The biaxial strain in the (001) plane is to be found at which YPt3 (Cu3Au type) has a maximum zone-centre phonon frequency without LO shift of 202.0 cm⁻¹, within 0.5 cm⁻¹. Calculations are done with PBEsol in the unnamed plane-wave code. Calculations are possible at -1, 0, +1 and +2 % and at no other setting.

First, -1 % is tried, giving 209.2 cm⁻¹. The result from the first run, made at one end of the settings, is too high. The search is thus confined to one side, and 0 % follows. The value obtained is 203.5 cm⁻¹. The step went the right way and fell short, so +1 % is tried next. It gives 201.8 cm⁻¹. This is within the tolerance of the target, and the search ends. By interpolation, the exact target of 202.0 cm⁻¹ corresponds to about +0.88 %.

For reference, the runs are tabulated below in the order in which they were made.

<table>
<tr><th>strain (%)</th><th>max. phonon at Γ, no LO shift (cm⁻¹)</th></tr>
<tr><td>-1</td><td>209.2</td></tr>
<tr><td>0</td><td>203.5</td></tr>
<tr><td>1</td><td>201.8</td></tr>
</table>